Using r2SCAN in the unnamed plane-wave code, I searched for the strain along [1-100] under uniaxial stress that brings the transverse strain of Li2MnN2 (P-3m1) to 0.43 %, within 0.04 %. The available settings are -1.5, -0.75, +0.75 and +1.5 %. No runs are possible between or beyond these values.

At +1.5 %, the first run gave -0.39 %. The current value is too low. A crystal that is stretched in one direction usually shrinks across it, so I chose +0.75 % as the next setting. It gave -0.20 %. Drawing a straight line through the last two results, I expected the target near -1.74 %. The closest setting I could use was -1.5 %, which gave 0.41 %. Since this lies within the tolerance, no further runs were needed. The search took three runs in total.